# Formation energy of La3GaBr3 (Pm-3m) as a function of share of La replaced by Bi

At what share of La replaced by Bi is the formation energy of La3GaBr3 (Pm-3m) equal to -0.2167 eV/atom, within 0.0700 eV/atom? r2SCAN calculations in VASP give the answer. The available settings are 0, 33.3, 66.7 and 100 %, and no others can be run.

The search starts at 66.7 %, with a result of -0.7532 eV/atom. This falls short of the target. To find the direction, a second run is made at 33.3 %. The result is -1.2095 eV/atom.

Wrong direction. The next run is on the other side, at 100 %, with -0.2343 eV/atom. That result is close enough to -0.2167 eV/atom. The search stops after three runs.